## Search over biaxial strain in the (001) plane for a target density in GeSnN2 (Ima2)

The aim is to find the biaxial strain in the (001) plane for which GeSnN2 (Ima2) has a density of 6.763 g/cm³, with a tolerance of 0.010 g/cm³. Each run is a calculation with r2SCAN in VASP 6.6.1. Results can be looked up for the settings -2.25, -1.5, -0.75 and 0 %, but not for any intermediate setting.

A first calculation at 0 % yields 6.531 g/cm³.
Given that the value is too low and that stretching a crystal usually lowers its density, the appropriate next setting is -1.5 %. It yields 6.688 g/cm³.
A straight line through the two latest points meets the target at roughly -2.22 %, so the next run is at the nearest available setting, -2.25 %. It yields 6.769 g/cm³.
Since this is within the tolerance, the search is complete.